Which of 10 crystals of space group P312 that contain oxygen has a density of 6.13 g/cm³, within 0.10 g/cm³? I calculated the density for one candidate at a time, using PBE in CP2K.

For every candidate, the mean atomic mass is known in advance:

```
candidate	mean atomic mass (u)
PbSbAsO6	56
CaZrMoO6	36
LiNiIO6	32
LaZrTaO6	56
LaHfTaO6	66
LiNiClO6	22
CaTiMoO6	31
CaHfMoO6	46
PbSbPO6	51
CaMoSnO6	39
```

In earlier results for crystals of space group P312 that contain oxygen, the density was mostly higher where the mean atomic mass was higher. I took this as the guide for the search.

I started with CaHfMoO6. Its density comes out as 5.55 g/cm³. The result is below the target, so I took PbSbPO6, with a higher mean atomic mass of 51 u. It gives 6.18 g/cm³. This crystal is the one being sought, so the search ends after two runs.